### Tuning the density of HfSiC2 (P6_3mc) by biaxial strain in the (0001) plane

The aim of this search is to find the biaxial strain in the (0001) plane at which the density of HfSiC2 (P6_3mc) reaches 7.22 g/cm³, within 0.01 g/cm³. Each setting is checked by a calculation with PET-MAD-S 1.6 in UPET 0.3.1. The available settings are -0.8, 0, +0.8 and +1.6 %, and runs at any other setting are not possible.

The first run, at 0 %, gives 7.30 g/cm³. It is known that stretching a crystal usually lowers its density. With the value so far too high, the workflow continues on the side this indicates and calculates +1.6 %, which yields 7.13 g/cm³. From the last two points, a linear estimate places the target at roughly +0.75 %. The run at +0.8 %, the closest setting on offer, returns 7.22 g/cm³. The result is within the tolerance, so the workflow accepts it and stops the search.